# Rb2GeSe3 (C2/m): adjusting the biaxial strain in the (001) plane to reach a given minimum direct gap

The task is to find the biaxial strain in the (001) plane at which Rb2GeSe3 (C2/m) has a minimum direct gap of 1.50 eV, to within 0.01 eV, using calculations with LDA in SIESTA 5.4.2. Before these calculations, all structures were relaxed with a different method, PBEsol. The calculations in this exercise can only be run at the following settings: -1.5, 0, +1.5 and +3 %.

Our first run is at 0 %, and it comes out at 1.44 eV.

That is below the target, but one point is not enough to know in which direction to move. A second run at +3 % gives 1.50 eV. That is close enough to the target of 1.50 eV, and the search stops after two runs.